**On the strain along [010] under uniaxial stress required for a given volume per atom of GaAlP2 (Cm)**

For GaAlP2 (Cm), the strain along [010] under uniaxial stress is sought at which the volume per atom comes to 21.080 Å³, within 0.020 Å³. Each run is a calculation with SevenNet-l3i5 in SevenNet 0.13.0. The set of settings at which calculations were possible is limited to -1.2, 0, +1.2 and +2.4 %.

Calculated at -1.2 %, the value is 20.721 Å³.
Given that the present result is too low, and given that stretching a crystal usually gives it more volume, the appropriate next setting is 0 %. It gives 20.845 Å³.
A straight line through the last two results reaches the target at about +2.3 %. The nearest available setting is +2.4 %, which gives 21.084 Å³.
This lies within the tolerance around the target of 21.080 Å³, and the search ends after three runs.

The runs described above are collected in the following table, in the order in which they were carried out.

| strain (%) | volume per atom (Å³) |
|---|---|
| -1.2 | 20.721 |
| 0 | 20.845 |
| 2.4 | 21.084 |